**Searching crystals of space group I4/mmm for a target elastic constant C12**

The question here is which of 9 crystals of space group I4/mmm has an elastic constant C12 of 68.24 GPa, to within 5.00 GPa. We calculate the elastic constant C12 for one candidate at a time with WC in SIESTA. We already have the mean nearest-neighbour distances of all the candidates from earlier work:

<table>
<tr><th>candidate</th><th>mean nearest-neighbour distance (Å)</th></tr>
<tr><td>Mg3Pb2As2O2</td><td>2.480</td></tr>
<tr><td>Y2AuO4</td><td>2.178</td></tr>
<tr><td>BaAu2Se2</td><td>2.916</td></tr>
<tr><td>Sr2TiO4</td><td>2.102</td></tr>
<tr><td>BaAg2Se2</td><td>2.895</td></tr>
<tr><td>BaLi2Se2</td><td>2.743</td></tr>
<tr><td>NbSi2</td><td>2.677</td></tr>
<tr><td>Zr2N2O</td><td>2.039</td></tr>
<tr><td>BaCu2Se2</td><td>2.684</td></tr>
</table>

Among crystals of space group I4/mmm, a larger mean nearest-neighbour distance has mostly gone with a lower elastic constant C12 in earlier results. We use this to choose the next candidate. A first calculation, for BaAg2Se2, yields an elastic constant C12 of 34.04 GPa. The value falls short of the target, which points to a smaller mean nearest-neighbour distance. The next candidate is BaCu2Se2, with 2.684 Å, giving 25.14 GPa. With BaCu2Se2, the result moves further from the target rather than closer, so the mean nearest-neighbour distance alone cannot guide the search. We keep going. Since the value is too low, a crystal with a smaller mean nearest-neighbour distance comes next. That is Mg3Pb2As2O2, at 2.480 Å, and it yields 63.90 GPa. This crystal is the one sought, which ends the search after three runs.